Which of 10 crystals that contain sodium has an elastic constant C12 of 37.0 GPa, within 2.0 GPa? We calculate the elastic constant C12 with MACE-MPA-0 in MACE, one candidate at a time. We already know the formation energy of each candidate from previous calculations. The values are as follows.

| candidate | structure | formation energy (eV/atom) |
|---|---|---|
| NaLiTaNbS6 | R3 | -0.8884 |
| CsNa2Bi | Heusler | -0.3404 |
| Na3Ag3I2O2 | P-4m2 | -0.8256 |
| NaLaNb2O6 | P4/mmm | -2.7767 |
| NaCrS2 | R-3m | -0.9420 |
| NaAu3O2 | P-3m1 | -0.3149 |
| NaLiNbO2 | P3m1 | -1.7478 |
| Na2PtH4 | I4/mmm | -0.4402 |
| NaGa3 | Fm-3m | -0.0290 |
| NaSrGa6 | P4/mmm | -0.1256 |

Among crystals that contain sodium, a higher formation energy mostly goes with a lower elastic constant C12, according to earlier results. This guides our next pick. We begin the search with NaAu3O2 and obtain 19.2 GPa. That is too low, so we turn to a crystal with a lower formation energy: NaLiTaNbS6, with -0.8884 eV/atom. It gives 37.2 GPa. The result lies within the tolerance of the target, which makes this the crystal we seek.